Among 11 crystals of space group P4mm, we look for one whose elastic constant C44 is 108.06 GPa, allowing 2.00 GPa. Each candidate's elastic constant C44 is calculated in turn using EAM in LAMMPS 22 Jul 2025.

Earlier calculations provide the volume per atom for each of the candidates, which we collect in the table below.

| candidate | volume per atom (Å³) |
|---|---|
| Co2PdPt | 13.01 |
| Ti7Al4Ag3 | 17.53 |
| Co3Cu3Pt2 | 11.85 |
| Fe2Co3Ni2Pt7 | 12.79 |
| Ti7Al4Cu3 | 16.22 |
| Co3Ni3Cu2 | 11.20 |
| CoCu2Ag3 | 14.60 |
| Fe2Co3Pt3 | 12.38 |
| ZrTaCu2 | 15.35 |
| Co3Au5 | 14.74 |
| Fe2Co3Pd3 | 12.74 |

Since earlier results for crystals of space group P4mm show that a larger volume per atom mostly comes with a lower elastic constant C44, we choose the next candidate with this in mind.

For the first candidate, Ti7Al4Ag3, the calculation gives 33.37 GPa.

That is too low, so the next candidate should have a smaller volume per atom: Co3Cu3Pt2, with 11.85 Å³, which gives 83.67 GPa.

The value is too low. A smaller volume per atom should help, so we take Co3Ni3Cu2, whose volume per atom is 11.20 Å³, and obtain 108.90 GPa.

We have therefore found the crystal in question and can stop here.